### Adjusting biaxial strain in the (001) plane to reach a target density in Ni3Mo (Pmmn)

Calculations at the MACE-MPA-0 level in MACE 0.3.16 are used here to find at which biaxial strain in the (001) plane the density of Ni3Mo (Pmmn) equals 9.254 g/cm³, within 0.010 g/cm³. For now, the runs are limited to the settings 0, +0.8, +1.6 and +2.4 %.

Starting at +0.8 %, the calculation gives 9.339 g/cm³. The value so far is too high. Because stretching a crystal usually lowers its density, the next run uses +1.6 %, which gives 9.250 g/cm³.

With this result inside the tolerance, no further runs are needed. For exactly 9.254 g/cm³, the interpolated setting is about +1.564 %.